The question is which pressure brings the minimum direct gap of KNaZn2F6 (Fm-3m) to 3.58 eV, within 0.01 eV. Calculations with WC in FLEUR answer it. All crystal structures come from an earlier relaxation with PBE. Runs are possible only at 0, 3, 6, 9 and 12 GPa.

Run one is at 0 GPa. It gives 3.44 eV. The first setting lay at the edge of the range. The resulting value was too low. The search could only continue in one direction. It continued with 3 GPa. The value there is 3.49 eV. A straight line through the last two results points to roughly 8.4 GPa. The next run uses 9 GPa, the nearest setting. It yields 3.58 eV. This meets the target of 3.58 eV within the tolerance. The search stops after three runs.